For ZrS2 (single layer) I look for the share of S replaced by Se that brings the lattice parameter b to 6.325 Å within 0.008 Å. The runs are PET-OMAD-S calculations done in UPET 0.3.1. For this question I am restricted to runs at 0, 25, 50, 75 and 100 %.

Beginning with 75 %, I get 6.407 Å. That is too high, and one run does not show which way to go, so I make a second run at 25 %. It gives 6.330 Å. The result falls inside the tolerance, and I stop the search at this point.